This search looked for a density of 4.179 g/cm³, within 0.100 g/cm³, among 10 crystals of space group I4/mmm that contain silicon. The density was computed candidate by candidate with LDA in CP2K.

The mean atomic mass of each candidate was already known and is listed below.

| candidate | mean atomic mass (u) |
|---|---|
| Mg2SiO4 | 20 |
| YNi2Si2 | 52 |
| Si2Ge | 43 |
| TiSi2 | 35 |
| LaNi2Si2 | 62 |
| ZrCo2Si2 | 53 |
| ScNi2Si2 | 44 |
| MoSi2 | 51 |
| AlGaNi12Si2 | 54 |
| Cd2SiO4 | 45 |

Among crystals of space group I4/mmm that contain silicon, a higher mean atomic mass had mostly gone with a higher density in earlier results. The search used this as a guide, within crystals of space group I4/mmm that contain silicon only.

First, YNi2Si2 was calculated. Its density came out as 6.192 g/cm³. Above target, so the search moved to a lower mean atomic mass: TiSi2 (35 u) gave 4.206 g/cm³. TiSi2 met the target with 4.206 g/cm³, after two runs.